Which of 10 crystals that contain yttrium has a band gap of 3.584 eV, within 0.200 eV? The band gap is calculated for one candidate at a time with AM05 in VASP. All structures were taken from an earlier relaxation with r2SCAN.

Known values of mean atomic mass for all candidates:

\begin{tabular}{lrr}
\hline
candidate & structure & mean atomic mass (u) \\
\hline
LuYP4C4 & P4/m & 43.6 \\
LuYCl5F & I4mm & 57.5 \\
Y2ZnP2Br2 & R3m & 66.4 \\
YMgAu & P-62m & 103.4 \\
YScNb2O8 & P2 & 37.3 \\
YPO4 & I4\_1/amd & 30.6 \\
LuYCl3F3 & Fmm2 & 53.4 \\
La2LuY3O9 & P3m1 & 57.6 \\
YSc4InN6 & Cm & 39.0 \\
YRu2 & P6\_3/mmc & 97.0 \\
\hline
\end{tabular}

In earlier results on crystals that contain yttrium, the band gap was mostly smaller for those with a higher mean atomic mass. This trend guides the choice.

The search starts with Y2ZnP2Br2, which yields 0.145 eV. The value is too low. Moving to a lower mean atomic mass, we take YPO4, whose mean atomic mass is 30.6 u, and obtain 5.906 eV. A straight line through the last two results puts the target at a mean atomic mass of about 45.0 u. Of the remaining candidates, LuYP4C4 comes nearest (43.6 u) and gives 0.000 eV. By a linear estimate, the target corresponds to a mean atomic mass of about 35.7 u. The next candidate is YScNb2O8, nearest at 37.3 u, which gives 3.508 eV. This is the crystal the search was looking for. It took four runs.